## Finding a crystal with a chosen shear modulus among crystals that contain aluminium

Which of 13 crystals that contain aluminium has a shear modulus of 105.2 GPa, within 4.0 GPa? The shear modulus is calculated with PBE in the unnamed code, one candidate at a time. Before the search, we gather the formation energy of each candidate from earlier calculations into a table.

```
candidate           formation energy (eV/atom)
Al2Ga2Sb3As (R3m)                      -0.1943
YAlInN3 (Cm)                           -0.8467
Sc4AlGaN6 (C2)                         -1.3861
YScAl2O6 (P2_1/c)                      -3.0726
GaAlSb2 (R3m)                          -0.1678
Ti6AlN7 (C2/m)                         -1.6007
TiAl6Mo (C2/m)                         -0.3670
AlGaIn2Sb4 (P3m1)                      -0.1161
YSc4AlN6 (C2/m)                        -1.6309
YSc4AlN6 (C2)                          -1.6283
Al2Ga3SbAs4 (Imm2)                     -0.3338
Al2Ga2AsP3 (Fmm2)                      -0.5000
Hf2AlCuO6 (R3)                         -2.6783
```

Earlier calculations on crystals that contain aluminium show that the shear modulus mostly decreases as the formation energy increases. This rule, which we apply only to crystals that contain aluminium, guides the choice.

A calculation for Al2Ga3SbAs4 comes first and yields 37.3 GPa. The result is below the target. The next candidate should have a lower formation energy, so we take YSc4AlN6 (C2) (-1.6283 eV/atom) and obtain 135.2 GPa. The linear estimate from the last two results is a formation energy of about -1.2316 eV/atom. We take Sc4AlGaN6, whose formation energy of -1.3861 eV/atom is nearest, and obtain 127.4 GPa. A straight line through the last two results puts the target at a formation energy of about -0.6968 eV/atom. Of the remaining crystals, YAlInN3 comes nearest (-0.8467 eV/atom), and it gives 52.2 GPa. At this point the search stops without a match. From the results so far and the rule that guided the search, the crystal we want should have a formation energy between -1.3861 eV/atom and -0.8467 eV/atom, yet none of the untried candidates falls in that range. The closest result came from Sc4AlGaN6, with 127.4 GPa.